Searching among crystals that contain oxygen for a given elastic constant C11

Among 10 crystals that contain oxygen, which reaches an elastic constant C11 of 450 GPa to within 20 GPa? SIESTA calculations with LDA, one candidate at a time, will tell.

The volume per atom of each candidate is known from earlier calculations:

| candidate | structure | volume per atom (Å³) |
|---|---|---|
| LiTaO2 | P6_3/mmc | 9.13 |
| CdCuO2 | P-4m2 | 11.28 |
| Ba2GaSbO6 | P4/mmm | 12.99 |
| Ba4Bi2O | I4/mmm | 34.86 |
| LiBiO3 | R-3c | 12.02 |
| CaTiO3 | cubic perovskite | 11.06 |
| TaAgO3 | cubic perovskite | 12.01 |
| CaAg2GeO4 | I-42m | 14.62 |
| InAgO | P4/mmm | 16.38 |
| BSbO4 | I4_1/amd | 9.16 |

In earlier results for crystals that contain oxygen, volumes per atom and elastic constants C11 mostly move in opposite directions: a larger volume per atom, a lower elastic constant C11. The selection follows this trend.

Ba4Bi2O comes first and gives 84 GPa. Below the target. Next is InAgO, whose volume per atom is smaller at 16.38 Å³, with a result of 100 GPa. Since that is too low, LiTaO2, with a smaller volume per atom of 9.13 Å³, is next. Result: 508 GPa. From the last two results, a linear estimate puts the target near a volume per atom of 10.16 Å³. The next candidate is therefore CaTiO3, with 11.06 Å³. It gives 406 GPa. Too low, so next comes a crystal with a smaller volume per atom: BSbO4, at 9.16 Å³. It gives 437 GPa. That is the crystal sought. Search complete after five runs.